**Crystals of space group Pmm2: screening by density**

Calculations with r2SCAN in VASP are made, one candidate after another, to find which of 12 crystals of space group Pmm2 reaches a density of 4.1 g/cm³ within 0.3 g/cm³. Known in advance for all candidates is the mean atomic mass, as listed here:

\begin{tabular}{lr}
\hline
candidate & mean atomic mass (u) \\
\hline
PtIr5W6 & 188.27 \\
Al4SbAs3 & 56.81 \\
ZrSi3Ge4 & 58.25 \\
GePb6C5 & 114.66 \\
GaInAsP & 72.61 \\
HfNbW2Si4 & 93.93 \\
InCuAg2 & 98.53 \\
Ni3Cu3Sb2 & 76.28 \\
Si3Ge4Sn3C2 & 62.91 \\
Si11Sn & 35.64 \\
VWC2 & 64.70 \\
Hg4Te2SeS & 146.07 \\
\hline
\end{tabular}

For crystals of space group Pmm2, previous results indicate that the density is mostly higher where the mean atomic mass is higher. The choice of the next candidate is based on this trend.

1. The first candidate is GaInAsP, for which the density comes out as 5.0 g/cm³.
2. Being too high, this result points to a crystal with a lower mean atomic mass. The choice falls on VWC2 (64.70 u), which yields 10.9 g/cm³.
3. The result for VWC2 moved away from the target, contrary to the rule of thumb. The mean atomic mass is therefore not the only factor, and the search continues. Since the value is too high, Al4SbAs3 is calculated next, its mean atomic mass (56.81 u) being lower. The result is 3.9 g/cm³.

Its value lies within the tolerance, and this crystal is accordingly the one that was sought. The search required three runs.